To identify a crystal with a density of 6.564 g/cm³ (tolerance 0.200 g/cm³) among 12 crystals that contain mercury, candidates were calculated sequentially with PET-MAD-S 1.6 in UPET.

The mean atomic mass of each candidate is already known and is listed below.

\begin{tabular}{lrr}
\hline
candidate & structure & mean atomic mass (u) \\
\hline
MgHg4Te3Se2 & I-4m2 & 136.74 \\
NaHgAsS3 & Cc & 65.78 \\
Zn2Hg2TeSe2S & P3m1 & 106.19 \\
CaHgBi & half-Heusler & 149.88 \\
Mg3Zn3CdHg5S12 & P31m & 73.71 \\
La2CuHgSb4 & P-4m2 & 128.62 \\
CdHgPb3Se5 & Imm2 & 132.95 \\
CdHgSeS & P222 & 106.01 \\
Lu6AuHg & Pm-3 & 180.92 \\
Cd3Hg2SeS4 & R3m & 94.56 \\
Hg4SeS3 & Pmmm & 122.19 \\
Mg3Hg2Se5 & I-4m2 & 86.90 \\
\hline
\end{tabular}

The selection uses a trend from earlier results for crystals that contain mercury: where the mean atomic mass is higher, the density is mostly higher.

1. The search starts with Hg4SeS3, which gives 9.265 g/cm³.
2. Too high. Moving to a lower mean atomic mass, the next run is Mg3Zn3CdHg5S12 (mean atomic mass 73.71 u), with a result of 5.211 g/cm³.
3. A straight line through the last two results puts the target at a mean atomic mass of about 89.89 u. Of the remaining candidates, Mg3Hg2Se5 comes nearest (86.90 u), and it gives 5.206 g/cm³.
4. Contrary to expectation, Mg3Hg2Se5 lies further from the target. Factors other than the mean atomic mass evidently matter, and the search goes on. Since the value is below the target, CdHgSeS is chosen next for its higher mean atomic mass of 106.01 u. It yields 6.400 g/cm³.

This meets the target of 6.564 g/cm³, so the search ends with this crystal after four runs.